# Setting the strain normal to the plane of Sn4SeS7 (Cm) by way of the biaxial strain in the (100) plane

The question is at what biaxial strain in the (100) plane the strain normal to the plane of Sn4SeS7 (Cm) equals 1.3 %, give or take 0.3 %. Each run is a PBE+D3(BJ) calculation in VASP 6.6.1. The choice is limited to -3, -1.5, +1.5 and +3 %. Settings in between can't be run.

Run one is at −3 % and yields 2.5 %. The value so far is too high. Since a crystal that is stretched in a plane usually gets thinner across it, the next setting to try is +1.5 %. It gives −1.5 %. A linear estimate from the last two points puts the target near −1.6 %. We run the closest available setting, −1.5 %, and get 1.3 %. Close enough to the target of 1.3 %. The search ends after three runs.